## The pressure that gives SiSn3O8 (Cmmm) a chosen mean nearest-neighbour distance

For SiSn3O8 (Cmmm), the mean nearest-neighbour distance depends on pressure. The aim is a value of 1.9011 Å, within 0.0030 Å. The calculations are done with PBE in GPAW. The settings at which a calculation may be performed are restricted to 0, 5, 10, 15 and 20 GPa.

The first result is 1.8868 Å. It comes from the run at 15 GPa. So far the result was too low. It is known that pressure usually brings the atoms closer together. That pointed to 5 GPa as the next setting. The run gave 1.9133 Å. A linear estimate from the last two runs points to about 9.6 GPa. The run at 10 GPa is the nearest possible. Its value is 1.8997 Å. This is within the tolerance. The search ends here.